# Finding a crystal with a target degree of spin polarisation near the Fermi level among crystals of space group I4/mmm

This search runs through 11 crystals of space group I4/mmm, one r2SCAN calculation in GPAW at a time, until a degree of spin polarisation near the Fermi level of 89.70 %, within 4.00 %, turns up.

The mean atomic mass of every candidate is already known, as the table below lists.

```
candidate  mean atomic mass (u)
VRh2Sn                     93.9
Sr2VO4                     41.5
CuF                        41.3
K2CoF4                     30.4
BaCo2As2                   81.0
LuMn2Si2                   68.2
Ni4Ir5                    132.9
CoCu8                      63.0
Ti2Cu3                     57.3
MnSi2                      37.0
CrIn2F4                    51.1
```

Among crystals of space group I4/mmm, a higher mean atomic mass mostly goes with a lower degree of spin polarisation near the Fermi level, according to earlier results. The search uses this to pick its next candidate.

We begin with K2CoF4, which gives 100.00 %.

Too high. We turn to CuF, whose mean atomic mass is higher at 41.3 u, and obtain 60.76 %.

A linear estimate places the target at a mean atomic mass of about 33.3 u. The candidate nearest to that is MnSi2, at 37.0 u, and it gives 83.89 %.

After three runs, the search ends without a match. The results so far and the rule that guides the search put the mean atomic mass of the wanted crystal between 30.4 u and 37.0 u, yet none of the untried candidates falls in that range. The closest result belongs to MnSi2, at 83.89 %.